To find the biaxial strain in the (001) plane that brings the minimum direct gap of Li3Bi (Fm-3m) to 1.04 eV (tolerance 0.01 eV), we ran a series of PBE calculations in FLEUR MaX-R8.1. The crystal structures used here had previously been relaxed with PBEsol. Only the settings -1.2, 0, +1.2 and +2.4 % are accessible in the present set of runs.

Our initial setting of 0 % gives 1.10 eV. Being too high, the result alone does not indicate the way to go, so we tried +2.4 % next and obtained 0.98 eV. At +1.2 %, the setting closest to the linear estimate of +1.2 %, the result is 1.04 eV. The result agrees with the target of 1.04 eV within the tolerance, so the search stopped here.

Below, each run discussed in this section is listed in the sequence in which it was made.

```
strain (%)  minimum direct gap (eV)
0                              1.10
2.4                            0.98
1.2                            1.04
```